**Target band gap: candidates among crystals that contain barium**

We search 11 crystals that contain barium for a band gap of 0.7 eV, allowing 0.1 eV. The band gap of each candidate is computed separately with PBEsol in GPAW 26.7.0. Before these calculations, all structures were relaxed with a different method, PBE.

The known mean atomic mass of all candidates is listed in the following table.

```
candidate   structure  mean atomic mass (u)
Cs2BaTiS4       P-3m1                    72
BaCr2As2       I4/mmm                    78
BaZrAl2O6      P4/mmm                    38
BaSnO2            R3m                    72
BaCaYNbO6       F-43m                    46
BaSrTaInO6     I4/mmm                    62
BaCaZr2O6      P4/mmm                    46
BaSn2PbO6      P4/mmm                    68
BaMgTi2O6        Amm2                    35
BaZr2PbO6        Pmm2                    62
Ba2ZrO4        I4/mmm                    61
```

Candidates are chosen using a trend seen in earlier results for crystals that contain barium. Those with a higher mean atomic mass mostly show a smaller band gap.

Starting with Ba2ZrO4, we obtain 3.0 eV.

To bring the value down, the next candidate has a higher mean atomic mass. This is BaCr2As2 at 78 u, giving 0.0 eV.

To raise the value, the next candidate has a lower mean atomic mass. This is BaSn2PbO6 at 68 u, giving 0.7 eV.

The result is close enough to 0.7 eV, and this crystal completes the search.